The aim is to determine the biaxial strain in the (111) plane for which MgO (rock salt) attains a band gap of 6.0 eV, within a tolerance of 0.1 eV. The calculations are carried out in VASP with G0W0@PBE. All structures used here were previously relaxed with PBEsol. Calculations are available only at the following settings: 0, +1.5, +3 and +4.5 %.

The initial setting is +1.5 %, and the corresponding result is 6.8 eV. As the result exceeds the target and the direction of change is not yet known, a further run follows at +4.5 %, giving 6.0 eV. The deviation from the target is within the tolerance, and the search stops here.